**Searching films that contain zinc for a wanted surface energy**

Which of 12 films that contain zinc has a surface energy of 0.34 J/m², within 0.04 J/m²? To answer this, we run PBE+D3 calculations in SIESTA 5.4.2, one candidate at a time.

Each candidate's mean nearest-neighbour distance is known from earlier calculations. The values are as follows.

| candidate | crystal structure | film | mean nearest-neighbour distance (Å) |
|---|---|---|---|
| MgZnTe2(11-20) | P3m1 | 6.6 Å | 2.69 |
| ZnSe(110) | zinc blende | 15.9 Å | 2.46 |
| Mg2Zn3Te5(010) | R3m | 6.6 Å | 2.69 |
| ZnHg2Te3(010) | Imm2 | 13.8 Å | 2.72 |
| ZnTe(11-20) | wurtzite | 8.7 Å | 2.63 |
| ZnO(10-10) | wurtzite | 8.4 Å | 1.93 |
| ZnSnO3(100) | C2/m | 6.3 Å | 1.98 |
| MgZn3CdSe5(11-20) | R3m | 6.1 Å | 2.48 |
| MgZnSe2(11-20) | R3m | 4.1 Å | 2.46 |
| NaZnP(100) | P4/nmm | 10.0 Å | 2.58 |
| MgZnO2(010) | Cmmm | 3.9 Å | 1.94 |
| ZnCdTeSe(11-20) | R3m | 8.6 Å | 2.56 |

To choose the next candidate, I rely on earlier results for films that contain zinc: those with a larger mean nearest-neighbour distance mostly have a lower surface energy.

Our first calculation treats MgZn3CdSe5(11-20) and gives a surface energy of 0.59 J/m².

Because the result is too high, we move to a larger mean nearest-neighbour distance and choose NaZnP(100) (2.58 Å). Its result is 0.95 J/m².

Instead of approaching the target, the result for NaZnP(100) moves away from it. So the mean nearest-neighbour distance is only part of the picture, and we carry on. To bring the result down, we look for a crystal with a larger mean nearest-neighbour distance. ZnHg2Te3(010), at 2.72 Å, gives 0.34 J/m².

The result falls within the tolerance, so this is the crystal the search is after.